Which pressure gives Rb2CdPbCl6 (P4/mmm) a density of 3.86 g/cm³, within 0.02 g/cm³? This is determined with PBEsol in VASP. Calculations can be run at 0, 1.5, 3 and 4.5 GPa only.

The search starts at 0 GPa, with a result of 3.68 g/cm³. The current value is too low. It is known that pressure raises the density. The next setting is therefore 1.5 GPa, giving 3.87 g/cm³. The result is within the tolerance, and the search stops.